This search looks for a crystal with an electron affinity of 3.661 eV, within 0.070 eV, among 10 films that contain indium. Each candidate in turn gets an HSE06 calculation in VASP. A relaxation with r2SCAN precedes these calculations and supplies the crystal structures.

Earlier calculations give the band gap of each candidate, as listed below.

| candidate | crystal structure | film | band gap (eV) |
|---|---|---|---|
| GaIn4Sb3As2(010) | Cm | 6.7 Å | 0.84 |
| In5Sb3As2(11-20) | R3m | 9.0 Å | 1.32 |
| In2AsN(100) | Pmn2_1 | 3.9 Å | 2.37 |
| GaInP2(11-20) | P3m1 | 6.0 Å | 1.79 |
| Sc4InN5(010) | Immm | 6.8 Å | 1.81 |
| CuInS2(110) | I-42d | 5.8 Å | 1.95 |
| Sc3InN4(100) | I4/mmm | 4.5 Å | 2.27 |
| InCd2CuS4(100) | I-42m | 8.5 Å | 1.96 |
| Al3InN4(010) | Cm | 8.0 Å | 2.71 |
| GaIn4As5(11-20) | R3m | 8.5 Å | 1.53 |

For films that contain indium, earlier results indicate that the band gap and the electron affinity mostly move in opposite directions. The search therefore picks candidates by their band gap.

First, we calculate In2AsN(100) and obtain 3.321 eV. Since the value is too low, the next choice is InCd2CuS4(100), with a smaller band gap of 1.96 eV. The calculation returns 3.654 eV. That identifies the crystal in question, which ends the search after two runs.